At what share of Re replaced by V would the lattice parameter a of AlRe3 (Fm-3m) reach 6.093 Å, within 0.009 Å? Calculations with PBEsol in GPAW 26.7.0 were used to find out. Only a fixed set of settings was available for the simulations: 0, 33.3, 66.7 and 100 %.

The initial run was made at 66.7 % and gave 6.025 Å. That was too low, and a single run could not show which way to go, so a second run followed at 100 %. It gave 6.004 Å. Since the last step had gone the wrong way, a run at 33.3 %, on the opposite side, followed. It gave 6.075 Å. That step went the right way but not far enough, so the next run was at 0 %, further on. It gave 6.118 Å. Neither of the two neighbouring settings, 0 % and 33.3 %, gave a result within the tolerance, even though 6.093 Å lay between their values. The best of them was 33.3 %, with 6.075 Å. A straight line between the two results met the target at roughly 19 %.